## Picking from crystals that contain potassium the crystal closest to a target minimum direct gap

Question: which of 10 crystals that contain potassium has a minimum direct gap of 1.3 eV, within 0.1 eV? We calculate the minimum direct gap with PBEsol in PySCF 2.15.1, one candidate at a time. Before these calculations, the structures had been relaxed with r2SCAN. Each candidate with its mean atomic mass, which we already have:

\begin{tabular}{lr}
\hline
candidate & mean atomic mass (u) \\
\hline
KNbO3 (R3m) & 36.0 \\
K2AgI3 (P-3m1) & 94.5 \\
KCl (rock salt) & 37.3 \\
K2SnPbF6 (P4/mmm) & 51.8 \\
KCdF3 (cubic perovskite) & 41.7 \\
KZnF3 (cubic perovskite) & 32.3 \\
KIrS2 (P-3m1) & 73.9 \\
KNbS3 (R3m) & 45.6 \\
K2SnPbCl6 (P4/mmm) & 61.7 \\
KInS2 (R-3m) & 54.5 \\
\hline
\end{tabular}

Earlier results for crystals that contain potassium show that those with a higher mean atomic mass mostly have a smaller minimum direct gap. That guides the choice here.

The first crystal calculated is KZnF3. Result: 5.4 eV. Above target. Next is KIrS2, with a higher mean atomic mass of 73.9 u. Result: 1.3 eV. That fits, so the search stops with this crystal after two runs.